## On the biaxial strain in the (001) plane required for a chosen density in AlGa2As3 (Imm2)

At which biaxial strain in the (001) plane does the density of AlGa2As3 (Imm2) reach 4.71 g/cm³, within 0.01 g/cm³? Calculations with r2SCAN in the unnamed code are used to find out. Results can be obtained at -1.5, -0.75, 0, +0.75 and +1.5 %, but not at intermediate settings.

At 0 %, the starting point, the result is 4.75 g/cm³. So far the result is too high. It is known that stretching a crystal usually lowers its density. The search therefore moves to +1.5 %, which gives 4.67 g/cm³.

The last two runs, joined by a straight line, meet the target near +0.75 %. Of the available settings, +0.75 % is closest. It gives 4.71 g/cm³. This meets the tolerance. The search is complete.